### Determination of the strain along [110] under uniaxial stress at which Fe6Ni5Pt (P4/mmm) attains a target transverse strain

Calculations with PBE in VASP 6.6.1 were used to establish the strain along [110] under uniaxial stress at which Fe6Ni5Pt (P4/mmm) attained a transverse strain of -0.6 %, with a tolerance of 0.1 %. The grid of settings comprised -1.6, -0.8, +0.8 and +1.6 % only.

At -1.6 %, the initial calculation yielded 0.6 %. The run so far had given a value that was too high. The next setting, +0.8 %, was taken on the side indicated because a crystal that is stretched in one direction usually shrinks across it. It yielded -0.3 %. From the last two points, a linear estimate put the target at roughly +1.60 %. The closest setting, +1.6 %, was used next and gave -0.6 %. The value was within the tolerance, and the search was complete after three runs.